The mean nearest-neighbour distance of LaAu (Cmcm) depends on the pressure. We look for the pressure at which it equals 3.134 Å, within 0.002 Å. All runs use SevenNet-l3i5 in SevenNet 0.13.0. The calculations are limited to the settings 0, 0.5, 1 and 2 GPa.

Step 1: run at 0 GPa. The value is 3.168 Å. The value so far is too high. We know that pressure usually brings the atoms closer together. This tells us which side to search. The next setting is 0.5 GPa, and it gives 3.159 Å.

A straight line through the last two runs reaches the target at about 1.89 GPa. The nearest available setting is 2 GPa. It gives 3.135 Å. The tolerance is met. The search took three runs.

The table that follows repeats each run described above. The runs are given in the order in which they were made.

```json
[
  {"pressure (GPa)": 0, "mean nearest-neighbour distance (Å)": 3.168},
  {"pressure (GPa)": 0.5, "mean nearest-neighbour distance (Å)": 3.159},
  {"pressure (GPa)": 2, "mean nearest-neighbour distance (Å)": 3.135}
]
```